**Reaching a chosen in-plane stress in Ta4Se5S3 (Pm) by adjusting biaxial strain in the (001) plane**

At which biaxial strain in the (001) plane does the in-plane stress of Ta4Se5S3 (Pm) reach 1.14 GPa, within 0.20 GPa? To answer this, calculations with PBE+D3(BJ) in GPAW 26.7.0 are run at several settings. A run is possible at each of -1, -0.5, +0.5 and +1 %, and these are the only settings we can use.

The search opens with a run at −1 %, and the result is −2.36 GPa. The result up to this point is too low. It is known that more stretching needs more tensile stress, so the setting has to be shifted accordingly, and with −0.5 % the calculation gives −1.16 GPa.

A straight line through the last two runs reaches the target at about +0.46 %. The nearest available setting is +0.5 %, and there the result is 1.09 GPa. This meets the target of 1.14 GPa within the tolerance, and so the search is finished.

The table below lists all of the runs described above, in the order in which they were made.

| strain (%) | in-plane stress (GPa) |
|---|---|
| −1 | −2.36 |
| −0.5 | −1.16 |
| 0.5 | 1.09 |